Finding the strain along [0001] under uniaxial stress at which SiC (P6_3mc) has a desired volume per atom

Calculations with r2SCAN in the unnamed plane-wave code were used to locate the strain along [0001] under uniaxial stress at which the volume per atom of SiC (P6_3mc) came to 10.422 Å³, within 0.010 Å³. Only the settings 0, +1, +2 and +3 % were available for the calculations.

The search began at 0 %, which gave 10.332 Å³.

The value obtained so far was too low. Since stretching a crystal usually gives it more volume, the search moved to +1 %, which gave 10.419 Å³.

The result was accordingly accepted as matching the target of 10.422 Å³, and the search was stopped.